Goal: find the pressure at which the minimum direct gap of AlGa2AsP2 (P3m1) reaches 1.698 eV, within 0.010 eV. Calculated with PBEsol in VASP 6.6.1. Settings are limited to 0, 2, 4 and 6 GPa. Other values cannot be run.

At 0 GPa the value is 1.415 eV. The first run used the setting at one end of the range. Its value was too low. Only settings on one side are left, so 2 GPa is next. It gives 1.560 eV.

A line through the last two points hits the target near 3.9 GPa. Closest option is 4 GPa. Got 1.642 eV. From a straight line through the last two results: about 5.4 GPa. Nearest setting, 6 GPa, gives 1.701 eV. That is within the tolerance. We stop here.

Run list, oldest first:

| pressure (GPa) | minimum direct gap (eV) |
|---|---|
| 0 | 1.415 |
| 2 | 1.560 |
| 4 | 1.642 |
| 6 | 1.701 |